To establish the pressure that gives GaBSbP (P3m1) a density of 5.253 g/cm³, within 0.020 g/cm³, a series of PBEsol calculations is run in VASP. Calculations are available only at 0, 1.5, 3 and 6 GPa.

The search begins at 0 GPa, where the result is 5.097 g/cm³.

So far the result is too low. It is known that pressure raises the density. The search therefore moves to 3 GPa, and the result there is 5.256 g/cm³.

This lies within the tolerance, and no further runs are required.